## Search over pressure for a target lattice parameter a in TaNbO4 (Pmn2_1)

The aim is to find the pressure for which TaNbO4 (Pmn2_1) has a lattice parameter a of 2.88 Å, with a tolerance of 0.01 Å. Each run is a calculation with MACE-MPA-0 in MACE 0.3.16. Calculations are available only at the following settings: 0, 5, 10 and 20 GPa.

The search begins with a run at 0 GPa. The result is 2.97 Å. Given that the value is too high and that pressure usually shortens the lattice parameters, the appropriate next setting is 10 GPa. It yields 2.92 Å.

From a linear estimate based on the last two runs, the target should lie at about 18.0 GPa. Running at 20 GPa, the closest available setting, gives 2.88 Å. The result lies within the tolerance, and no further runs are needed.